Which thickness of a hydrogen-capped film with (111) faces brings the ionisation energy of Si (diamond) to 5.35 eV? We accept anything within 0.01 eV. To find out, we run HSE06 in VASP. One point on the geometry. The structures come from an earlier relaxation with PBE. Nothing between the listed points is computed. The available settings are 6.3, 9.5, 12.6 and 15.8 Å.

Start with 15.8 Å. The value comes out at 5.13 eV.

At the extreme setting used first, the computed value is too low. The remaining settings lie on a single side, and 9.5 Å is taken next. It gives 5.23 eV.

The trend is right. We just need more of it, so we run at 6.3 Å. That gives 5.35 eV.

That is close enough to the target. The search took three runs.